Sequential Stillinger-Weber calculations in LAMMPS 22 Jul 2025 are used to identify, among 9 crystals of space group R3m, a crystal with a Young's modulus of 71.7 GPa within 0.9 GPa. Earlier calculations give the mean nearest-neighbour distance of each candidate:

```
candidate     mean nearest-neighbour distance (Å)
ZnCd7Te4S4                                   2.58
Hg2TeS                                       2.60
Zn5Te4S                                      2.55
Zn3HgTe3Se                                   2.61
Zn4HgSe2S3                                   2.40
Cd5TeSeS3                                    2.56
Cd2Hg3Te2Se3                                 2.67
Zn5Hg2SeS6                                   2.38
Hg5Se4S                                      2.60
```

For crystals of space group R3m, a lower Young's modulus is mostly found together with a larger mean nearest-neighbour distance, according to earlier results. Candidates are chosen accordingly.

1. The search starts with Zn4HgSe2S3: 74.8 GPa.
2. The next candidate, Zn5Te4S, has a larger mean nearest-neighbour distance of 2.55 Å, chosen because the last result was too high. Its result is 71.1 GPa.

This is the crystal that was sought, and the search ends.